**Setting the minimum optical phonon frequency of MoP (WC type) by adjusting the biaxial strain in the (0001) plane**

The target is a minimum optical phonon frequency of 384.1 cm⁻¹ for MoP (WC type), with a tolerance of 2.0 cm⁻¹, and the setting to be varied is the biaxial strain in the (0001) plane. The calculations are done with PBEsol in VASP. It should be kept in mind that the runs are restricted to the settings -2.4, -1.2, +1.2 and +2.4 %.

At -1.2 %, the first run gives a value of 415.8 cm⁻¹. With the value above the target and only one run available, it is not clear in which direction to proceed, so the setting is tried at +1.2 % as well. This gives 397.9 cm⁻¹. A linear estimate from the last two points puts the target at roughly +3.1 %. The next run is therefore made at +2.4 %, the nearest available setting, and gives 384.6 cm⁻¹. This is close enough to the target to end the search, which took three runs in total.